Finding the biaxial strain in the (001) plane that gives MgZrTa2O8 (Cm) a set minimum direct gap

We look for the biaxial strain in the (001) plane that brings the minimum direct gap of MgZrTa2O8 (Cm) to 3.059 eV, to within 0.020 eV, with PBE calculations run in Quantum ESPRESSO. The available settings are 0, +1, +2 and +3 %, and no others.

At 0 %, the first result is 3.394 eV.

The first run used an end setting of the range and its result was too high, so only settings on one side remain. The next is +1 %, which gives 3.270 eV.

The linear estimate from the last two runs is about +2.7 %, so the next run is at +3 %, the closest available setting: 3.067 eV.

At +3 % the result, 3.067 eV, is close enough to 3.059 eV. The search took three runs.